The search covers 12 films that contain germanium, with the goal of an ionisation energy of 4.1 eV to within 0.2 eV. Candidates are calculated one by one with PBEsol as implemented in GPAW.

Earlier calculations give the mean nearest-neighbour distance of each candidate, as listed in the following table.

| candidate | crystal structure | film | mean nearest-neighbour distance (Å) |
|---|---|---|---|
| CdGeN2(11-20) | P3m1 | 9.8 Å | 1.92 |
| GeO2(0001) | P3_221 | 5.7 Å | 1.72 |
| GeSnN2(010) | Ima2 | 11.5 Å | 1.93 |
| SnGeSiC(11-20) | R3m | 3.7 Å | 2.01 |
| Ge2SnSe2S(11-20) | P3m1 | 7.9 Å | 2.54 |
| GeTe(100) | – | 12 Å, Ge at the surface | 2.75 |
| Ge7C(11-20) | P3m1 | 7.6 Å | 2.26 |
| ZrPtGe(110) | half-Heusler | 10.8 Å | 2.59 |
| HgGeSe2(100) | Pmn2_1 | 9.8 Å | 2.44 |
| HfGeO4(100) | Cmmm | 13.0 Å | 1.91 |
| GeS(11-20) | R3m | 7.5 Å | 2.44 |
| BaMgGe(100) | P4/nmm | 4.6 Å | 2.85 |

Among films that contain germanium, a larger mean nearest-neighbour distance has mostly gone with a lower ionisation energy in earlier results, and the search makes use of this. The first candidate is HfGeO4(100), whose ionisation energy comes out as 7.9 eV. The result lies above the target, so the search turns to GeTe(100), whose mean nearest-neighbour distance of 2.75 Å is larger. Its calculated value is 4.2 eV. This crystal meets the target of 4.1 eV within the tolerance, and the search ends after two runs.